Exercise: which of 13 crystals that contain rhodium has a volume per atom of 12.20 Å³, within 0.10 Å³? The volume per atom is calculated with PBEsol in VASP 6.6.1, one candidate at a time. The table below lists the mean atomic mass of each candidate, known in advance.

```
candidate      structure  mean atomic mass (u)
RhIr3               C2/m                 169.9
Al6Co2NiPtRh2       Imm2                  61.6
AgRh              P4/mmm                 105.4
Na2LiRh3O6          C2/m                  38.1
Co3PtRh              R3m                  95.0
LuRh3B             Pm-3m                  98.9
Al3Ni2Rh          P4/mmm                  50.2
LaInRh2Sn           I4mm                 115.7
KRhO2               R-3m                  43.5
Co2AgRh             P3m1                  82.2
Ti2PtRh           P4/mmm                  98.4
Al4NiRhRu2          Cmmm                  59.0
Al5NiCu2Rh2         C2/m                  52.7
```

Earlier results for crystals that contain rhodium show that a higher mean atomic mass mostly goes with a larger volume per atom. This guides the choice.

The first candidate is Ti2PtRh, with a volume per atom of 14.93 Å³. Since the value is too high, Al6Co2NiPtRh2 follows, its mean atomic mass being lower at 61.6 u. It yields 12.54 Å³. By a straight line through the last two points, the target needs a mean atomic mass near 56.4 u. Al4NiRhRu2, with 59.0 u, is closest among the rest and yields 12.87 Å³. With Al4NiRhRu2, the result departs from the target despite the rule of thumb. Mean atomic mass is therefore not everything, and we proceed. To bring the value down, we choose a lower mean atomic mass. Al3Ni2Rh has 50.2 u and gives 12.24 Å³. Its value matches 12.20 Å³ within the tolerance, so this is the crystal looked for.